**Which pressure gives ZnGeB4 (Pmmm) the density we want?**

At which pressure does the density of ZnGeB4 (Pmmm) reach 5.25 g/cm³, to within 0.02 g/cm³? Calculations with PET-OMat-S in UPET can answer that. The search is confined to 0, 3, 6 and 9 GPa, as these are the only settings at which runs can be made.

Starting at 0 GPa, the calculation gives 5.12 g/cm³. It is well established that pressure raises the density. Given that the current value is too low, 3 GPa is the natural next choice, and it yields 5.24 g/cm³. That meets the target within the tolerance, so no further runs are needed.